This entry searches 14 films that contain indium for one with an electron affinity of 3.85 eV, within 0.06 eV. Each candidate is calculated in turn with PBE in PySCF. The structures used here come from an earlier relaxation with PBEsol.

The band gap of each candidate comes from earlier calculations and is collected in the following table.

| candidate | crystal structure | film | band gap (eV) |
|---|---|---|---|
| KInTe2(101) | I4/mcm | 8.3 Å | 1.342 |
| In5As4P(11-20) | R3m | 8.6 Å | 0.977 |
| Al3In2As5(100) | I-4m2 | 8.3 Å | 1.034 |
| ScIn2N3(110) | – | 11 Å, Sc at the surface | 0.644 |
| InP(110) | – | 8 Å, P at the surface | 1.340 |
| InBP2(11-20) | R3m | 5.4 Å | 0.216 |
| AlIn2Sb2As(11-20) | P3m1 | 6.6 Å | 0.232 |
| AlIn4AsP4(11-20) | R3m | 6.2 Å | 0.620 |
| In2PN(110) | – | 8 Å, N at the surface | 0.214 |
| In2O3(0001) | R-3c | 4.8 Å | 1.275 |
| AlIn2Sb2P(010) | Imm2 | 4.4 Å | 0.580 |
| AlInAs2(11-20) | R3m | 6.2 Å | 0.392 |
| In3SbP2(010) | Imm2 | 12.9 Å | 0.516 |
| AlInSbP(11-20) | R3m | 8.4 Å | 0.900 |

Among films that contain indium, a larger band gap has mostly gone with a smaller electron affinity in earlier results. That is a useful guide for picking the next candidate.

Starting with InBP2(11-20), the calculation gives 4.04 eV. Too high. Moving to a larger band gap, the next choice is AlInAs2(11-20) (0.392 eV), which yields 4.64 eV. With AlInAs2(11-20), the result went the wrong way. The band gap alone does not decide the outcome, and the search carries on. Since the result is above the target, a crystal with a larger band gap comes next. In5As4P(11-20), at 0.977 eV, gives 3.89 eV. In5As4P(11-20) meets the target with 3.89 eV, after three runs in all.